The question was which of 16 crystals of space group P3m1 reaches a minimum direct gap of 1.180 eV within 0.080 eV, and we answered it by calculating one candidate at a time with B3LYP in VASP. The crystal structures had been relaxed beforehand with r2SCAN.

Below, each candidate is shown with its known mean atomic mass.

| candidate | mean atomic mass (u) |
|---|---|
| MgCdTe2 | 98 |
| HgCdTe2 | 142 |
| Mg5HgTe3S3 | 67 |
| HgPb5Te3S3 | 143 |
| Mg8TeSe3S4 | 43 |
| In6As5P | 91 |
| Sc2InBN4 | 34 |
| Al5InN6 | 28 |
| Ga5InN6 | 46 |
| Cd6Te3Se2S | 104 |
| Cd4Te2SeS | 102 |
| Zn4Te2SeS | 78 |
| In2BN3 | 47 |
| Cd5HgTe3S3 | 103 |
| CdPbTe2 | 144 |
| Zn6Te3Se2S | 80 |

In earlier results for crystals of space group P3m1, the minimum direct gap was mostly smaller where the mean atomic mass was higher. The search uses this as a guide.

1. We started with Sc2InBN4, which gives 2.424 eV.
2. Since the result is too high, we chose Cd4Te2SeS, whose mean atomic mass is higher at 102 u, and obtained 1.155 eV.

This is within the tolerance, so the crystal sought has been found after two runs.